To find a crystal with a maximum zone-centre phonon frequency without LO shift of 138 cm⁻¹ (tolerance 20 cm⁻¹) among 11 crystals that contain bismuth, we calculated candidates individually with MACE-MPA-0+D3(BJ) in MACE. Below, the candidates are listed together with their bulk modulus, taken from earlier calculations.

```
candidate,structure,bulk modulus (GPa)
AgBiPI,R3m,42.06
TiPbBi2O6,R3,78.45
AgBiAsI,R3m,38.92
Ga2BiN3,P3m1,133.31
Bi5SbTe8Se,Cm,37.42
Ca2ScBiO6,R-3,134.53
Pb4BiSb3O14,R-3m,130.49
BiSb3Te6,Pm,37.57
Bi3SbTe5Se,Cm,34.86
Ca2TaBiO6,C2/m,138.77
AgBiSbI,R3m,25.90
```

In earlier results for crystals that contain bismuth, those with a higher bulk modulus were mostly found to have a higher maximum zone-centre phonon frequency without LO shift, and the candidates were selected accordingly.

We began with Bi3SbTe5Se, whose maximum zone-centre phonon frequency without LO shift comes out as 167 cm⁻¹. Next, AgBiSbI was chosen for its lower bulk modulus of 25.90 GPa, since the previous value was too high. It yields 127 cm⁻¹. No other candidates were needed, because this crystal meets the target of 138 cm⁻¹ within the tolerance.